The target is a band gap of 0.667 eV, with a tolerance of 0.020 eV, among 10 crystals of space group R-3m that contain selenium. Each candidate is calculated separately with PBE in SIESTA. Before these calculations, the structures had been relaxed with PBEsol. The following list gives the mean atomic mass of each candidate, known in advance.

```
candidate,mean atomic mass (u)
Pb5Se2S3,129.0
Mn2TeSe,79.1
Zr4HfSe10,88.9
Pb5SeS4,124.3
Pb2SeS,131.4
LiVSe2,54.0
ScTlSe2,101.8
ZrHfSe4,97.6
Pb5Te4Se,162.5
Mg2Mn3AlSe8,62.3
```

Earlier results for crystals of space group R-3m that contain selenium show that those with a higher mean atomic mass mostly have a larger band gap. That guides the choice of the next candidate.

1. For Mg2Mn3AlSe8, the first candidate, the result is 0.000 eV.
2. The last result lies below the target. Going to a higher mean atomic mass, the choice is Pb5Te4Se with 162.5 u, giving 0.672 eV.

That matches the target within the tolerance, so the search stops with this crystal.